Question: at which biaxial strain in the (111) plane does the density of ZnCu (CsCl type) come to 8.49 g/cm³, within 0.02 g/cm³? I answer it with PET-OMAD-S calculations in UPET. My choice is limited to -1.5, -0.75, 0, +0.75 and +1.5 %.

I begin with 0 % and get 8.70 g/cm³.

I need to correct a value that is too high. Given that stretching a crystal usually lowers its density, the setting to try is +1.5 %. It yields 8.50 g/cm³.

That meets the target of 8.49 g/cm³, and I end the search.